Locating the thickness of a film with (100) faces that sets the ionisation energy of SrS3 (Aea2)

The aim was to find the thickness of a film with (100) faces that brings the ionisation energy of SrS3 (Aea2) to 4.654 eV, within 0.006 eV. The calculations used r2SCAN in the unnamed code. Runs can be performed at 6.7, 10.1, 13.5 and 16.9 Å, and at no other setting.

The first run, at 13.5 Å, gave 4.640 eV.
The result fell short of the target. A second run at 6.7 Å was needed to see which way to move, and it gave 4.904 eV.
Because the target lies between the results for 6.7 Å and 13.5 Å, we chose 10.1 Å in between. This run gave 4.654 eV.
The run at 10.1 Å gave 4.654 eV, which meets the target of 4.654 eV. The search took three runs.